For Sb4Te3Se3 (P2/m), the share of Te replaced by S is sought that gives a lattice parameter b of 4.14 Å to within 0.01 Å. Each setting is evaluated with PBE+D3(BJ) in GPAW. Runs can be carried out at 0, 33.3, 66.7 and 100 %, and at no other settings.

Starting at 100 %, the calculation returns 3.95 Å. Because the opening run at the extreme end of the range already produced a value below the target, the search could move in one direction only. At 66.7 % the result was 4.01 Å. Further along in the same direction, at 0 %, the calculation gives 4.14 Å, as the previous step was too short. With this value inside the tolerance, no further runs are needed.